The linear thermal expansion coefficient at 300 K as a criterion for choosing among crystals that contain sodium

The task is to find a crystal with a linear thermal expansion coefficient at 300 K of 31.50 ×10⁻⁶/K, within 0.50 ×10⁻⁶/K, among 9 crystals that contain sodium. Each candidate is calculated separately with PET-OMAD-S in UPET 0.3.1. For each candidate, the shear modulus is already known from previous calculations. The table below shows these values.

| candidate | structure | shear modulus (GPa) |
|---|---|---|
| NaLi3Te2 | Pn-3m | 9.94 |
| Na3Sb | P6_3/mmc | 12.77 |
| NaNbO3 | R-3 | 38.30 |
| NaSnP | P6_3mc | 17.93 |
| NaSrP | P-62m | 28.36 |
| NaTlO2 | R-3m | 38.99 |
| KNaTe | P4/nmm | 9.10 |
| Na3ScIn2S6 | C2/m | 29.99 |
| Cs2NaScF6 | Fm-3m | 20.54 |

Among crystals that contain sodium, a higher shear modulus has in earlier results mostly gone together with a smaller linear thermal expansion coefficient at 300 K. The search draws on this tendency.

For NaTlO2, the first candidate, the calculation yields 20.50 ×10⁻⁶/K. Since the value is too low, the next candidate should have a lower shear modulus. For NaSnP (17.93 GPa), the result is 25.46 ×10⁻⁶/K. This is too low, so a crystal with a lower shear modulus comes next. It is KNaTe, with a shear modulus of 9.10 GPa, and it gives 31.51 ×10⁻⁶/K. The tolerance is satisfied. The search ends with this crystal.